We search 14 crystals of space group I-42d for a minimum direct gap of 0.726 eV, within 0.070 eV. Candidates are calculated one by one with LDA in GPAW. The geometries come from an earlier relaxation with PBE. We already have the mean atomic mass for all candidates. The table lists it.

| candidate | mean atomic mass (u) |
|---|---|
| CdBi2S4 | 94.09 |
| ScCuS2 | 43.16 |
| LiCuH2 | 18.13 |
| SiSe2 | 62.01 |
| ZnGeP2 | 49.99 |
| AlAgTe2 | 97.51 |
| Si2PbN4 | 45.63 |
| AlAgSe2 | 73.20 |
| AlCuS2 | 38.66 |
| SnSe2 | 92.22 |
| AlCuSe2 | 62.12 |
| MgGeP2 | 39.72 |
| Si2GeN4 | 26.40 |
| HfSe2 | 112.14 |

A guide for crystals of space group I-42d: when the mean atomic mass is higher, the minimum direct gap is mostly smaller. Earlier results show this.

AlCuS2 is tried first. Its minimum direct gap is 1.464 eV. Since the value is too high, the next candidate has a higher mean atomic mass. That is AlCuSe2, with 62.12 u. Its result is 0.713 eV. This crystal fits. No further candidate is needed.